The aim here is to find at which share of Zn replaced by Mg the static permittivity of Zn2TeSe (I-42d) comes to 8.11, within 0.10. I answer this with r2SCAN calculations in the unnamed code. Calculations can be carried out only at the following settings: 0, 25, 50, 75 and 100 %.

I started the search at 25 %, which gave 9.39. The result is too high, but one point cannot show the direction of change, so I added a run at 50 %. This gave 8.57.

From a linear estimate through the last two points, the target should lie at roughly 64 %. I chose 75 % as the nearest available setting, which gave 7.84. For the adjacent settings 50 % and 75 %, the results enclose 8.11 but remain outside the tolerance. I found the closest agreement for 75 %, with 7.84. Linear interpolation between 50 % and 75 % suggests that the target corresponds to about 66 %.